We search 13 crystals of space group R3m for one with a lattice thermal conductivity at 300 K of 35.24 W/(m K). A deviation of up to 2.00 W/(m K) is accepted. Each candidate is calculated in turn with PBEsol in the unnamed code. The transverse speed of sound of every candidate is known from earlier calculations. It is shown below.

| candidate | transverse speed of sound (km/s) |
|---|---|
| Zn5Cd2S7 | 2.486 |
| In5Sb4As | 1.928 |
| CdPb3Te2Se2 | 1.591 |
| Ga7Sb6As | 2.394 |
| Ga2In5Sb7 | 1.983 |
| Ga4In3Sb7 | 2.076 |
| Al7Sb6As | 2.673 |
| CuGeAsSe | 2.238 |
| AlGa2In2Sb5 | 2.131 |
| GaIn6P7 | 2.683 |
| B5SbAs3P | 4.844 |
| In7Sb6As | 1.924 |
| Ga2In5N7 | 2.967 |

Earlier results for crystals of space group R3m help here. In them, transverse speed of sound and lattice thermal conductivity at 300 K mostly increase together. The choice of candidate follows from this.

First, Al7Sb6As is calculated. Its lattice thermal conductivity at 300 K is 25.16 W/(m K). The value is too low. We therefore choose a crystal with a higher transverse speed of sound. That crystal is Ga2In5N7, with 2.967 km/s. It gives 47.00 W/(m K). A linear estimate suggests a transverse speed of sound of about 2.809 km/s. No remaining candidate is closer to this than GaIn6P7, at 2.683 km/s. The calculation gives 33.87 W/(m K). The result lies within the tolerance. So this is the crystal sought.